### Tuning the band gap of ZnCd3Se3S (Cm) by thickness of a film with (010) faces

Using GPAW with PBEsol, we search for the thickness of a film with (010) faces giving ZnCd3Se3S (Cm) a band gap of 1.702 eV, within 0.040 eV. Runs can only be done at 4.2, 6.2, 8.3 and 10.4 Å.

At 4.2 Å, the first result is 2.316 eV.

Starting from an extreme setting left just one direction open once the first value proved too high. Next in line is 8.3 Å, which yields 1.709 eV.

Since this falls within the tolerance, no further run is needed.